Adjusting biaxial strain in the (0001) plane to reach a chosen minimum direct gap in ZrSnSe3S (P3m1)

Aim: find the biaxial strain in the (0001) plane at which the minimum direct gap of ZrSnSe3S (P3m1) reaches 1.00 eV, within 0.01 eV. Calculations with PBE+D3(BJ) in VASP 6.6.1 answer this. Runs are possible only at -1, 0, +1 and +2 %.

Run 1 is at 0 %. It gives 0.88 eV. The value is too low. One run does not show the direction. A second run at +2 % gives 1.00 eV. This is close enough. The search stops.